The question is which of 12 crystals of space group P6/mmm has a density of 14.29 g/cm³, within 0.50 g/cm³. I calculated the density with PBE+D3(BJ) in VASP, one candidate at a time. Known mean atomic mass for all candidates:

\begin{tabular}{lr}
\hline
candidate & mean atomic mass (u) \\
\hline
Ti & 48 \\
MgB2 & 15 \\
TiB4 & 18 \\
TlPt & 200 \\
HfBe2 & 66 \\
B & 11 \\
TaN & 97 \\
P2CO3 & 20 \\
YSi2 & 48 \\
Zr & 91 \\
TiC12 & 15 \\
LiB8 & 10 \\
\hline
\end{tabular}

Among crystals of space group P6/mmm, the earlier data show mean atomic mass and density mostly rising together: a higher mean atomic mass usually means a higher density. The choice of candidates follows that. The first calculation is for TiC12. It gives 2.79 g/cm³. Too low means going to a higher mean atomic mass. For TlPt (mean atomic mass 200 u) the result is 14.13 g/cm³. This crystal fits 14.29 g/cm³, which means the search is over after two runs.